A target minimum optical phonon frequency among crystals that contain indium

I look for a minimum optical phonon frequency of 36.0 cm⁻¹, within 1.0 cm⁻¹, among 9 crystals that contain indium. The calculations are done with PET-OMAD-S in UPET 0.3.1, one crystal at a time. What I have to start with is the mean atomic mass of each candidate, listed below.

```
candidate    structure  mean atomic mass (u)
AlIn3Sb2P2        Amm2                  84.6
InAu2Pd           P3m1                 153.8
GaInS2          P4/mmm                  62.2
GaIn3As3N         Pmm2                  81.6
AlGaIn2As4        Pmm2                  78.3
ScInN2            Pmmn                  46.9
AlInAsP            R3m                  61.9
GaIn4BAs6           Cm                  82.4
LiIn3As2Se2      P-4m2                  82.4
```

Among crystals that contain indium, a higher mean atomic mass has mostly gone with a lower minimum optical phonon frequency in earlier results, so I let that steer the search. I start with GaIn3As3N, whose minimum optical phonon frequency comes out at 40.7 cm⁻¹. The result is too high. The next candidate should have a higher mean atomic mass, so I take AlIn3Sb2P2, with 84.6 u, and obtain 36.1 cm⁻¹. This is close enough to the target of 36.0 cm⁻¹, so I stop here with this crystal after two runs.